Which of 11 crystals of space group P-3m1 has a formation energy of -0.3651 eV/atom, within 0.0700 eV/atom? I calculated the formation energy for one candidate at a time, using PBE+D3(BJ) in VASP 6.6.1. For each candidate, the volume per atom is known from previous calculations:

```
candidate,volume per atom (Å³)
CaLi2SiO4,10.74
TiMoS4,17.73
TaNbTe4,25.42
Hf2Pt3Se10,21.78
HfPt2Se6,21.53
Sc3TeSe2,23.35
NbWSe4,20.50
TiReS4,17.74
Ti2Pt3Se10,20.56
HfGa2CdO6,11.94
PtSeS,18.40
```

Earlier results for crystals of space group P-3m1 point to a rule that holds for most of them: a larger volume per atom goes with a higher formation energy. The candidates were picked on that basis. The search begins with NbWSe4, whose formation energy is -0.6903 eV/atom. Below the target. Sc3TeSe2 has a larger volume per atom, 23.35 Å³, and gives -1.3519 eV/atom. Contrary to expectation from volume per atom, the result for Sc3TeSe2 lies further from the target. The search continues with another candidate. Since the value is too low, the next choice is TaNbTe4, whose volume per atom is larger at 25.42 Å³. The result is -0.3654 eV/atom. This crystal is the one being sought, so the search ends after three runs.